This section follows a search for the thickness of a film with (001) faces at which the work function of HfC (rock salt) equals 4.043 eV within 0.050 eV, using r2SCAN in VASP. The atomic positions and cell shapes had already been relaxed with PBE before the present calculations. Runs exist for 4.6, 7, 9.3 and 11.6 Å and for no other settings, so the question has to be answered on this grid.

Our first run is at 7 Å. It gives 3.874 eV. This value lies below the target. One run alone does not tell us in which direction to go, so we try 4.6 Å next and obtain 3.102 eV. The value moved away from the target, so the next setting is 9.3 Å, on the opposite side. The result is 4.009 eV. This agrees with the target within the tolerance, which concludes the search.

The table below lists every run described above, in the order in which it was made.

| thickness (Å) | work function (eV) |
|---|---|
| 7 | 3.874 |
| 4.6 | 3.102 |
| 9.3 | 4.009 |